**Matching a target band gap within crystals that contain magnesium**

We are looking for a crystal among 12 crystals that contain magnesium with a band gap of 5.1 eV, give or take 0.2 eV. Each candidate is calculated in turn with PBE in Quantum ESPRESSO. The structures used here come from an earlier relaxation with PBEsol. The table below gives the mean atomic mass of each candidate, which is known beforehand.

| candidate | structure | mean atomic mass (u) |
|---|---|---|
| MgCO3 | R-3c | 16.9 |
| MgSc2ZrO6 | P4/mmm | 30.1 |
| Mg3Zn2CdO6 | P3m1 | 34.3 |
| Mg2Ni | P6_222 | 35.8 |
| Ca3MgCdO5 | Imm2 | 33.7 |
| MgAg3 | I4/mmm | 87.0 |
| Mg5SeS4 | R3m | 32.9 |
| Mg3CdSeS3 | Pmm2 | 45.1 |
| MgS | P6_3mc | 28.2 |
| Mg2HfNbO6 | P4/mmm | 41.6 |
| BaLi2MgP2O8 | P-3 | 26.1 |
| Ca2MgOsO6 | Fm-3m | 39.1 |

In earlier results for crystals that contain magnesium, the crystals with a smaller band gap were mostly the ones with a higher mean atomic mass, so we use the mean atomic mass to guide the search.

We start with MgAg3, which gives 0.0 eV.

That is too low. The next candidate, Mg2HfNbO6, has a lower mean atomic mass (41.6 u) and gives 0.0 eV.

To bring the value up, we choose a crystal with a lower mean atomic mass, namely MgCO3 (16.9 u). The result is 5.1 eV.

So this crystal matches within the tolerance, and the search stops here.